The target is a minimum direct gap of 0.85 eV for Ga2In2Se3S (P3m1), within 0.01 eV, and the setting to be found is the strain along [1-100] under uniaxial stress. All runs use r2SCAN+D4 in the unnamed plane-wave code. Only the settings 0, +0.5, +1 and +1.5 % can be used for the calculations.

At 0 %, the first calculation gives 0.95 eV. The starting setting sat at the edge of what is available, and the value it produced is too high. That leaves only settings on one side. Running +1 % next gives 0.88 eV. From the last two runs, a linear estimate places the target near +1.43 %. The run at +1.5 %, the nearest available setting, gives 0.84 eV. With this result inside the tolerance, the search for 0.85 eV is complete after three runs.